Si3Ge (Pmm2): solving for the pressure that yields a given band gap

Goal of this workflow: a band gap of 0.38 eV (within 0.01 eV) for Si3Ge (Pmm2), reached by adjusting the pressure. Each run is a PBE calculation in CP2K 2026.2. We started from structures that had been relaxed with PBEsol. You can choose from 0, 1, 2, 3 and 4 GPa. Other settings cannot be run.

Our first setting is 0 GPa, which gives 0.47 eV. With the first run at the end of the range already too high, every remaining candidate lies on one side. The workflow picks 2 GPa and obtains 0.43 eV.

Going by a straight line through the two latest results, the target should be at roughly 4.5 GPa. So we take 4 GPa, the nearest available, and obtain 0.38 eV. The result of 0.38 eV at 4 GPa is within tolerance, and the search ends here after three runs.